### Finding the biaxial strain in the (0001) plane at which MgS (wurtzite) reaches a target in-plane stress

I looked for the biaxial strain in the (0001) plane that brings the in-plane stress of MgS (wurtzite) to 0.69 GPa, within 0.10 GPa, using PBE in GPAW and trying one setting after another. Bear in mind that the calculations can be set up at -1.6, -0.8, +0.8 and +1.6 % and at no other settings.

The first run, at −0.8 %, gave −0.74 GPa. Since the value was too low and more stretching needs more tensile stress, the sensible next step was +1.6 %. It gave 1.39 GPa.

A straight line through the last two runs reaches the target at about +0.81 %, and the nearest setting available is +0.8 %, which gave 0.72 GPa. Since this lies within the tolerance, the search was complete after three runs.